The search covers 11 thallium-doped crystals, with the goal of a change in volume per atom of 1.0 % to within 0.1 %. Candidates are calculated one by one with HSE06 as implemented in the unnamed code.

For each candidate, the distance to the site's neighbours has already been calculated. These values are given in the table that follows.

```json
[
  {"candidate": "Al4C3", "crystal structure": "R-3m", "defect": "Tl-doped, cell of 49 atoms", "mean distance to neighbours (Å)": 2.0805},
  {"candidate": "Sc2AlSi2", "crystal structure": "P4/mbm", "defect": "Tl-doped, cell of 30 atoms", "mean distance to neighbours (Å)": 2.7480},
  {"candidate": "InCuSe2", "crystal structure": "I-42d", "defect": "Tl-doped, cell of 32 atoms", "mean distance to neighbours (Å)": 2.6665},
  {"candidate": "In2SnBi2", "crystal structure": "C2/m", "defect": "Tl-doped, cell of 30 atoms", "mean distance to neighbours (Å)": 3.2125},
  {"candidate": "In3AgP2Se2", "crystal structure": "P-4m2", "defect": "Tl-doped, cell of 32 atoms", "mean distance to neighbours (Å)": 2.5998},
  {"candidate": "AlAgO2", "crystal structure": "P6_3/mmc", "defect": "Tl-doped, cell of 32 atoms", "mean distance to neighbours (Å)": 2.1570},
  {"candidate": "InAg2BSe4", "crystal structure": "I-4", "defect": "Tl-doped, cell of 32 atoms", "mean distance to neighbours (Å)": 2.6750},
  {"candidate": "Mg2Pt", "crystal structure": "I4/mcm", "defect": "Tl-doped, cell of 24 atoms", "mean distance to neighbours (Å)": 2.8539},
  {"candidate": "SiN2", "crystal structure": "Pa-3", "defect": "Tl-doped, cell of 48 atoms", "mean distance to neighbours (Å)": 2.1410},
  {"candidate": "ScInPdPt", "crystal structure": "F-43m", "defect": "Tl-doped, cell of 32 atoms", "mean distance to neighbours (Å)": 2.8837},
  {"candidate": "InBiO3", "crystal structure": "R3c", "defect": "Tl-doped, cell of 40 atoms", "mean distance to neighbours (Å)": 2.2672}
]
```

The choice is guided by earlier results for thallium-doped crystals, in which a larger distance to the site's neighbours was mostly accompanied by a smaller change in volume per atom.

The first candidate is Tl-doped In3AgP2Se2, whose change in volume per atom comes out as 0.4 %.

Because the last result is too low, the search moves to a crystal with a smaller distance to the site's neighbours, namely Tl-doped AlAgO2 (2.1570 Å). The result is 5.6 %.

This is too high, so the next candidate should have a larger distance to the site's neighbours: Tl-doped InBiO3, with 2.2672 Å. It gives 1.0 %.

This is close enough to the target of 1.0 %, and the search among the crystals ends here.